### Choosing the share of Se replaced by S that gives ZnCd3Se4 (Pmm2) a target Young's modulus

In this exercise we ask at which share of Se replaced by S the Young's modulus of ZnCd3Se4 (Pmm2) reaches 51.12 GPa, within 0.50 GPa. We answer it with PBE calculations in the unnamed code. The available settings are limited to 0, 25, 50, 75 and 100 %.

At 50 %, the first calculation gives 49.80 GPa.

The value is below the target, but a single run does not show the direction. A second run at 75 % gives 52.25 GPa. Settings 50 % and 75 % sit next to each other and bracket the target of 51.12 GPa, but both results fall outside the tolerance. So there is no setting to report, only the closest one, 75 %, which gives 52.25 GPa. Interpolating linearly between the two gives an estimate of about 63 %.